Among 14 point defects in crystals that contain indium, the aim was to find one with a maximum gap near the Fermi level of 0.41 eV within 0.07 eV. The maximum gap near the Fermi level was calculated for one candidate at a time with r2SCAN in VASP. The table below gives the distance to the site's neighbours for each candidate, as obtained in previous calculations.

| candidate | crystal structure | defect | mean distance to neighbours (Å) |
|---|---|---|---|
| Y2Sc5InN8 | C222 | Mg-doped, cell of 32 atoms | 2.346 |
| InAs | zinc blende | P-doped, cell of 32 atoms | 2.576 |
| Ga5InN6 | R3 | 10% Zn | 2.011 |
| Al2GaInSb4 | Cm | Pb-doped, cell of 32 atoms | 2.945 |
| Ga2InAs2P | Imm2 | Ge-doped, cell of 30 atoms | 2.487 |
| Al5InN6 | Cm | C-doped, cell of 36 atoms | 2.015 |
| Sc3InN4 | I4/mmm | Si-doped, cell of 32 atoms | 2.104 |
| InN | zinc blende | Ge-doped, cell of 32 atoms | 2.499 |
| In3Ag3Hg2Te8 | P-4 | Al-doped, cell of 32 atoms | 2.661 |
| Al3In2As3P2 | R3m | Si-doped, cell of 30 atoms | 2.454 |
| InAlN2 | P3m1 | O-doped, cell of 36 atoms | 2.113 |
| Mg2InAgTe4 | I-42m | Ge-doped, cell of 32 atoms | 2.761 |
| GaInTe2 | – | 25% Ge, sheet | 2.770 |
| InBO3 | R-3c | 25% Si | 1.585 |

Candidates were selected using the trend found earlier for point defects in crystals that contain indium: a larger distance to the site's neighbours mostly came with a smaller maximum gap near the Fermi level.

The search began with Si-doped Sc3InN4, which gave 0.95 eV.

The result was too high, so a crystal with a larger distance to the site's neighbours was chosen next: Mg-doped Y2Sc5InN8, with a distance to the site's neighbours of 2.346 Å. It gave 1.05 eV.

With Mg-doped Y2Sc5InN8, the value departed from the target, contrary to the guide. Since the distance to the site's neighbours was evidently not the only influence, more candidates were tried. The next candidate, Al-doped In3Ag3Hg2Te8, was chosen for its larger distance to the site's neighbours of 2.661 Å, because the previous value was too high. It gave 0.35 eV.

This matched the target of 0.41 eV within the tolerance, so this crystal was the one being looked for.